Candidates: 12 crystals of space group R3m. Wanted: an effective hole mass of 0.31 mₑ, tolerance 0.04 mₑ. The effective hole mass is computed candidate by candidate with PBEsol in FLEUR MaX-R8.1. Earlier calculations give the band gap for every candidate. These values are listed here.

```
candidate    band gap (eV)
AlGaSbAs              0.38
NaAgBrCl              2.11
AlInP2                1.27
InAlN2                0.83
SrPbNF                1.50
YAgTeS                1.04
TiSiC2                1.23
ScGaN2                2.15
Zn2AlInP2S2           0.93
ScInN2                1.27
AlGaO3                2.96
MgCdTe2               1.27
```

The search relies on earlier results for crystals of space group R3m. In these, the effective hole mass is mostly larger where the band gap is larger.

The first candidate is AlGaSbAs. Its effective hole mass comes out as 0.11 mₑ. That is too low. Next comes a crystal with a larger band gap: Zn2AlInP2S2, at 0.93 eV. It gives 0.29 mₑ. This is the crystal that was looked for. The search ends here.